This section searches 11 crystals of two elements for one with an effective electron mass of 0.50 mₑ to within 0.03 mₑ, calculating the effective electron mass of each candidate in turn with r2SCAN in GPAW 26.7.0. The crystal structures were relaxed beforehand with r2SCAN+D3(BJ).

Earlier calculations give the following values of the minimum direct gap for the candidates.

```
candidate  structure  minimum direct gap (eV)
PbO           P4/nmm                     2.71
BaO           P4/nmm                     3.96
CdCl2           R-3m                     4.33
HfS2       CdI2 type                     2.21
GaSe             R3m                     1.47
PtO2       CdI2 type                     2.27
AlTe            C2/m                     1.98
GaTe            C2/m                     1.34
HfSe2      CdI2 type                     1.77
PF5         P6_3/mmc                     8.59
SO2             Aea2                     3.62
```

Among crystals of two elements, a larger minimum direct gap mostly goes with a larger effective electron mass, according to earlier results. The choice of the next candidate follows this trend.

The search begins with SO2, for which the calculated effective electron mass is 2.41 mₑ.

The value is above the target. The next candidate, GaSe, has a smaller minimum direct gap (1.47 eV) and gives 0.14 mₑ.

Linear estimate from the last two points: target at a minimum direct gap of about 1.81 eV. Closest remaining candidate: HfSe2, at 1.77 eV. Result: 0.49 mₑ.

This crystal satisfies the tolerance for the target value 0.50 mₑ, which ends the search after three runs.